Search over pressure for GeO2 (P6_222), target lattice parameter a 5.2450 Å within 0.0200 Å, using LDA in GPAW 26.7.0. Runs are possible only at 0, 3, 6 and 9 GPa.

Beginning at 0 GPa: 5.3511 Å.
Pressure usually shortens the lattice parameters. With the value too high, this points to 6 GPa, which gives 5.1234 Å.
The last two points, joined by a straight line, give about 2.8 GPa. Closest available is 3 GPa, giving 5.2524 Å.
This lies within tolerance. No further runs are needed.